The aim is to find the pressure at which SrZrAl2O6 (I-42m) has a mean nearest-neighbour distance of 1.970 Å, within 0.001 Å. The runs were made with MACE-MPA-0 in MACE. The choice is limited to 0, 2.5, 5 and 10 GPa, since these are the only settings at which runs can be made.

Starting at 0 GPa, the calculation gives 1.999 Å.

Here the value is too high, and pressure usually brings the atoms closer together. This points to 2.5 GPa as the next setting, which yields 1.991 Å.

The last two results, joined by a straight line, reach the target at about 9.1 GPa. A run at 10 GPa, the nearest setting, gives 1.970 Å.

Since this falls within the tolerance, the search is complete after three runs.